Locating the pressure at which HfSn2S6 (C2/m) attains a given change in volume per atom

The task is to find the pressure that brings the change in volume per atom of HfSn2S6 (C2/m) to -10.707 % within 0.400 %. To this end, calculations were performed with PBE+D3(BJ) in VASP. The available settings are limited to 1.5, 3, 4.5 and 6 GPa, and calculations at intermediate values are not possible.

The initial run was made at 4.5 GPa and produced -9.532 %.

The result lies above the target. Since one run alone does not indicate the direction of change, a further calculation was performed at 6 GPa. It gave -11.500 %.

The available settings do not permit a result within the tolerance. The results for 4.5 GPa and 6 GPa, which are adjacent, bracket the target of -10.707 % without either falling inside the tolerance. The setting 6 GPa comes nearest, with -11.500 %, and linear interpolation gives an estimate of about 5.4 GPa for the target.